Searching crystals of space group P4/mmm that contain chlorine for a target volume per atom

The search is for a crystal among 14 crystals of space group P4/mmm that contain chlorine whose volume per atom is 24.14 Å³, within 0.80 Å³. Candidates are calculated one at a time with PBE in VASP 6.6.1.

The search can draw on the mean atomic mass of each candidate, already known and given in the table below.

| candidate | mean atomic mass (u) |
|---|---|
| CdCl | 74 |
| TiCl2F | 34 |
| SrCdCl4 | 57 |
| Nd3BeCl | 95 |
| CsCdCl2 | 79 |
| SnBr4Cl | 79 |
| Na4ICl3 | 41 |
| Li2LuSe2Cl | 64 |
| Zr2Cl | 73 |
| Be3B2Cl3 | 19 |
| Na2GaCl3 | 37 |
| AgPbCl4 | 76 |
| ScPtCl4 | 64 |
| B3N2Cl | 16 |

Since earlier results for crystals of space group P4/mmm that contain chlorine mostly pair a higher mean atomic mass with a larger volume per atom, the candidates are chosen accordingly.

The first candidate is Zr2Cl, whose volume per atom comes out as 20.90 Å³. Too low a result calls for a higher mean atomic mass. The choice falls on SnBr4Cl, whose mean atomic mass is 79 u, and it gives 42.51 Å³. A linear estimate from the last two results places the target near a mean atomic mass of 74 u. The closest remaining candidate is CdCl, at 74 u, which yields 27.82 Å³. After three runs, the search closes without a crystal of the required kind. The rule applied throughout, together with the values obtained, points to a mean atomic mass between 73 u and 74 u, yet no remaining candidate lies in that range. Of the computed crystals, Zr2Cl comes nearest, with 20.90 Å³.